The aim is to find which of 9 crystals that contain arsenic has a minimum direct gap of 1.5 eV within 0.1 eV. Calculations with PW91 in FLEUR treat the candidates one after the other. The crystal structures come from a prior relaxation with PBE.

The following table gives the known mean atomic mass of each candidate.

```
candidate           mean atomic mass (u)
Cs2CuAsBr6 (Fm-3m)                    88
Al4AsP3 (Amm2)                        34
Al3GaAs2P2 (Pmm2)                     45
AlGa2As2P (P3m1)                      58
Ga2AsP (R3m)                          61
AlGa2AsP2 (P3m1)                      51
Sr2TlAsI2 (P-6m2)                    118
CeAg2As2 (P-3m1)                     101
GaAlAs2 (P-4m2)                       62
```

The choice of candidates follows a trend seen in earlier results for crystals that contain arsenic. In these, a higher mean atomic mass usually comes with a smaller minimum direct gap.

CeAg2As2 comes first, with a calculated minimum direct gap of 0.5 eV.

The result lies below the target, which points to Al4AsP3 with its lower mean atomic mass of 34 u. It yields 1.5 eV.

With this result inside the tolerance, the search identifies this crystal and concludes after two runs.